The question is at which strain along [11-20] under uniaxial stress the volume per atom of GaInSb2 (P3m1) reaches 32.561 Å³, within 0.030 Å³. Calculations with MACE-MPA-0 in MACE answer it. Values can be obtained at -3.6, -2.4, -1.2 and 0 %, but not in between.

The first setting is 0 %. It gives 32.909 Å³.

So far the value is too high. It is known that stretching a crystal usually gives it more volume. The search therefore moves to -1.2 %, which gives 32.735 Å³.

A straight line through the last two runs reaches the target at about -2.4 %. The nearest setting available is -2.4 %. It gives 32.553 Å³.

The result is close enough to the target. The search took three runs.